Which of 11 crystals of two elements has a density of 10.1 g/cm³, within 0.4 g/cm³? Calculations with PBEsol in VASP 6.6.1 are run for one candidate at a time. The mean atomic mass of each candidate needs no new calculation. It is given in the table below.

<table>
<tr><th>candidate</th><th>mean atomic mass (u)</th></tr>
<tr><td>Zr2Hf3 (R-3m)</td><td>143.58</td></tr>
<tr><td>Si7Sn (Pm)</td><td>39.41</td></tr>
<tr><td>Mn3Fe13 (P4/mmm)</td><td>55.67</td></tr>
<tr><td>Ta3Ge (Cu3Au type)</td><td>153.87</td></tr>
<tr><td>HfW (R-3m)</td><td>181.17</td></tr>
<tr><td>Li3Bi (I4/mmm)</td><td>57.45</td></tr>
<tr><td>FeAg3 (Cu3Au type)</td><td>94.86</td></tr>
<tr><td>HfAg (P4/nmm)</td><td>143.18</td></tr>
<tr><td>WS2 (Pnma)</td><td>82.65</td></tr>
<tr><td>Cu3Ru (P-6m2)</td><td>72.93</td></tr>
<tr><td>DyAl2 (cubic Laves)</td><td>72.15</td></tr>
</table>

For crystals of two elements, those with a higher mean atomic mass have mostly shown a higher density in earlier results. The choice of the next candidate follows this pattern.

The search starts with Si7Sn, which gives 3.0 g/cm³. Since the result is too low, a candidate with a higher mean atomic mass is chosen. HfAg has a mean atomic mass of 143.18 u and gives 12.7 g/cm³. The target lies below this value. The next crystal should have a lower mean atomic mass, and FeAg3, at 94.86 u, is chosen. Its result is 10.0 g/cm³. This crystal meets the target of 10.1 g/cm³ within the tolerance. Three runs were needed in total.